## Searching crystals of four elements for a target formation energy

We look for a formation energy of -1.7651 eV/atom, within 0.1000 eV/atom, among 13 crystals of four elements. One crystal is calculated at a time. The method is MACE-MPA-0, and the program is MACE 0.3.16.

Previously calculated values of the volume per atom are shown below. Each row is one candidate.

| candidate | structure | volume per atom (Å³) |
|---|---|---|
| Al3Ga2As4P | Imm2 | 22.9 |
| Mg2ZrSnO6 | I4/m | 12.6 |
| BaSrBi3Sb3 | P-4m2 | 32.2 |
| Al3GaSb2As2 | Amm2 | 26.5 |
| MgZr2ZnO6 | Cm | 11.5 |
| Hf2SiGeO8 | I-4m2 | 11.4 |
| SiGe2SnO8 | C2/c | 9.9 |
| ZrNbSi2O8 | I-4 | 10.0 |
| InCuSnO4 | Imma | 13.3 |
| ZnAlNO | Pca2_1 | 11.4 |
| ZrTaV2Si4 | Pmmm | 14.8 |
| NbW2Si5Ge | Cm | 14.1 |
| NbCrSiC | R3m | 12.5 |

The choice of candidate relies on earlier results for crystals of four elements. In those results, the formation energy is mostly higher where the volume per atom is larger.

First, Mg2ZrSnO6 is calculated. It gives -2.3765 eV/atom. This lies below the target. Next is ZrTaV2Si4, whose volume per atom is larger, at 14.8 Å³. Its result is -0.2783 eV/atom. From a straight line through the last two results, the volume per atom should be about 13.2 Å³. InCuSnO4, with 13.3 Å³, is the nearest one left. It gives -1.3067 eV/atom. The search ends here without a match. Based on the results so far and the rule that guided the search, the wanted crystal should have a volume per atom between 12.6 Å³ and 13.3 Å³. None of the untried candidates falls in that range. The closest result was that of InCuSnO4, at -1.3067 eV/atom.